Dependence of the lattice parameter c of FeNi (Fmmm) on the share of Ni replaced by Cu and choice of a working point

We look for the share of Ni replaced by Cu that brings the lattice parameter c of FeNi (Fmmm) to 10.086 Å within 0.003 Å, calculating with EAM in LAMMPS 22 Jul 2025. We can perform runs at 0, 6.25, 12.5 and 25 %, but at no other settings.

At 6.25 %, the starting point, the calculation gives 10.073 Å. Since the result is too low and the direction of change is not yet known, a second setting, 25 %, is tested. It gives 10.111 Å. A linear estimate from the last two points puts the target near 12.7 %, so the run is made at 12.5 %, the closest setting available, and gives 10.088 Å. This value satisfies the tolerance, so the protocol stops at this point.